Matching the band gap of ScN (rock salt) to a goal through the biaxial strain in the (001) plane

The question here is at which biaxial strain in the (001) plane the band gap of ScN (rock salt) reaches 0.49 eV, within 0.01 eV. We answer it with LAK calculations in VASP 6.6.1. All calculations start from crystal structures relaxed with r2SCAN. The available settings are limited to -3.6, -2.4, -1.2 and 0 %.

We start at 0 % and get 0.55 eV. The value from the first run, made at one end of the range of settings, is too high. The remaining candidates all lie on one side of it. Taking -2.4 % next, we get 0.42 eV. A straight line through the last two runs reaches the target at about -1.1 %. The nearest setting available is -1.2 %, which gives 0.49 eV. This lies within the tolerance around the target of 0.49 eV, and the search stops after three runs.